At which uniaxial strain along z the shortest interatomic distance of HgSe (zinc blende) comes to 2.660 Å, within 0.002 Å, is settled here by calculations with PBEsol in the unnamed code. Within this work, runs are possible at -3, -2.5, -2, -1.5, -1, -0.5, 0, +0.5, +1, +1.5, +2 and +2.5 % and at no other settings.

At +2 %, the first run yields 2.673 Å. It is known that stretching a crystal usually moves its atoms apart. With the present value too high, the next run therefore uses +0.5 %, which yields 2.660 Å. Since this result is close enough to the target of 2.660 Å, the search ends.